## Identification of a crystal with a prescribed formation energy among crystals that contain tin

Which of 12 crystals that contain tin has a formation energy of -0.3615 eV/atom, to within 0.0700 eV/atom, is determined by calculating one candidate after another with PBEsol in SIESTA 5.4.2. The following table lists the volume per atom of the candidates as determined in earlier calculations.

\begin{tabular}{lr}
\hline
candidate & volume per atom (Å³) \\
\hline
HfSn2N4 (P2\_1/m) & 16.2 \\
Li2MgSn (Heusler) & 18.3 \\
NiCuSn8 (C222) & 23.1 \\
SiGeSn2O8 (C2/m) & 10.6 \\
Ge3Sn2 (Cm) & 28.0 \\
AgAu3Sn4 (R3) & 21.3 \\
SnO2 (Pbcn) & 12.2 \\
KSnSb (P6\_3mc) & 35.9 \\
SnSiO4 (Pc) & 15.1 \\
In2Au2Sn (P-3m1) & 23.3 \\
CuAgAu2Sn2 (Cmcm) & 18.8 \\
InAgSn (Cm) & 24.3 \\
\hline
\end{tabular}

Candidates were chosen with reference to earlier results for crystals that contain tin, which show that a larger volume per atom mostly goes with a higher formation energy.

The search is started with InAgSn, which gives 0.0137 eV/atom.

As the value exceeds the target, a candidate with a smaller volume per atom is chosen, namely AgAu3Sn4 (21.3 Å³), which yields -0.0749 eV/atom.

The straight line through the latest two results reaches the target near a volume per atom of 11.6 Å³. SnO2, whose volume per atom of 12.2 Å³ is the closest of the remaining candidates, is calculated next and gives -1.6419 eV/atom.

A linear estimate from the two most recent results points to a volume per atom of about 19.6 Å³. The nearest remaining candidate is CuAgAu2Sn2, with 18.8 Å³, for which -0.0739 eV/atom is obtained.

Based on a straight line through the last two values, the target lies at a volume per atom of approximately 17.6 Å³. The closest candidate not yet calculated is Li2MgSn, at 18.3 Å³, and its result is -0.3857 eV/atom.

As this value lies within the tolerance of the target, the search among the crystals was concluded with this candidate.